### The density across crystals that contain antimony and the choice of a candidate

The task is to identify, among 9 crystals that contain antimony, a crystal whose density equals 4.46 g/cm³ within 0.10 g/cm³. Calculations are performed with PBE+D3(BJ) in VASP 6.6.1 for one candidate at a time. For every candidate the mean atomic mass is known in advance, and it is given in the table below.

```json
[
  {"candidate": "SbSeI (Pnma)", "mean atomic mass (u)": 109},
  {"candidate": "NbSbS4 (Cm)", "mean atomic mass (u)": 57},
  {"candidate": "VSbS4 (P3m1)", "mean atomic mass (u)": 50},
  {"candidate": "Al2SbP (P-6m2)", "mean atomic mass (u)": 52},
  {"candidate": "BiSb3Te5Se (R3m)", "mean atomic mass (u)": 129},
  {"candidate": "AuSbPI (Pmc2_1)", "mean atomic mass (u)": 119},
  {"candidate": "NbSbC2 (P6_3mc)", "mean atomic mass (u)": 60},
  {"candidate": "BiSbS3 (R3m)", "mean atomic mass (u)": 85},
  {"candidate": "Cd2Sb2Te5 (P-3m1)", "mean atomic mass (u)": 123}
]
```

The choice of candidate follows a trend seen in earlier results for crystals that contain antimony: where the mean atomic mass is higher, the density is mostly higher as well.

The first candidate is SbSeI, for which the density comes out as 5.91 g/cm³. Since the result lies above the target, we turn to a crystal with a lower mean atomic mass, namely BiSbS3 at 85 u. It gives 5.78 g/cm³. Because the last result is too high, we move to NbSbS4, whose mean atomic mass of 57 u is lower. The calculation yields 4.51 g/cm³. After three runs, NbSbS4 is found to meet the target of 4.46 g/cm³, with a value of 4.51 g/cm³.